Here the task is to find which pressure gives W2SeS3 (P3m1) a static permittivity of 12.6, within 0.1, and PBE+D3(BJ) calculations in VASP 6.6.1 do the work. We're limited here, because the only settings available for a run are 0, 1.5, 3 and 4.5 GPa.

Beginning at 0 GPa, the result is 12.2. An extreme setting was tried first, and its value is too low. The search therefore moves to the remaining side, starting with 3 GPa, which yields 12.9. Following a straight line through the last two results lands us near 1.7 GPa. Running at the closest setting, 1.5 GPa, we get 12.6. This lands close enough to 12.6, so we are done after three runs.